Calculations with EAM in LAMMPS determine at which pressure the volume per atom of Ag (P6_3/mmc) reaches 16.694 Å³, to within 0.050 Å³. No setting other than 0, 2.5, 5 and 7.5 GPa can be run.

The search starts at 0 GPa, which gives 17.102 Å³. So far the result is too high. Because pressure lowers the volume per atom, the search moves to 2.5 GPa. The result there is 16.716 Å³. That result meets the target of 16.694 Å³ within the tolerance. The search stops after two runs.